Task: find the biaxial strain in the (001) plane that gives ZrNbCN (P4/mmm) a volume per atom of 11.69 Å³, within 0.02 Å³. The answer comes from PBE calculations done in VASP. The available settings are -0.5, 0, +0.5 and +1 %, and no others can be run.

The first run, at 0 %, gives 11.80 Å³. The current result is too high, and stretching a crystal usually gives it more volume. The search therefore continues with -0.5 %, which gives 11.70 Å³. That lies within the tolerance around the target of 11.69 Å³. The search stops here.